To find which of 16 crystals that contain sulfur has a density of 5.16 g/cm³ within 0.20 g/cm³, I calculated the candidates one by one using VASP 6.6.1 at the PBE+D3(BJ) level. Below, each candidate is listed with its mean atomic mass, which is already known.

```
candidate             mean atomic mass (u)
Nb4SeS7 (Cm)                          56.3
Nb2Mo2Se5S3 (P3m1)                    72.4
Ta2W2Se7S (P3m1)                     109.5
Mo2SeS3 (C2/m)                        61.2
Ga3In9Te2Se9S (P31m)                  93.4
K4PbCS (R3m)                          58.2
ZrTiS4 (P3m1)                         44.6
NbInS4 (P-6m2)                        56.0
Al3Ga2InSe4S2 (Cm)                    59.6
Bi2S2ICl (Pmn2_1)                    107.4
Hf2Pt3Se8S2 (P-3m1)                  109.2
Ti2Se3S (P-3m1)                       60.8
VSn3S8 (P2/m)                         55.3
SbSI (P2_1/m)                         93.6
Hf2Sn2Se5S3 (Cm)                      90.5
WMo3S8 (P-6m2)                        60.7
```

Earlier results for crystals that contain sulfur show that those with a higher mean atomic mass mostly have a higher density, and I used this to guide the choice.

A first calculation for Hf2Pt3Se8S2 gave 8.41 g/cm³. The value was too high. Mo2SeS3 has a lower mean atomic mass (61.2 u) and gave 5.67 g/cm³. I estimated the required mean atomic mass at about 52.3 u with a straight line through the last two points. VSn3S8, at 55.3 u, was the closest match left and gave 4.36 g/cm³. A straight line through the last two results put the target at a mean atomic mass of about 58.9 u. Of the remaining candidates, K4PbCS came nearest (58.2 u) and gave 2.77 g/cm³. The result for K4PbCS moved away from the target, against the rule of thumb, so the mean atomic mass is not all that counts. As the result was below the target, the next candidate needed a higher mean atomic mass. Ti2Se3S, with 60.8 u, gave 5.07 g/cm³. With this result inside the tolerance, this crystal is the one sought, found after five runs.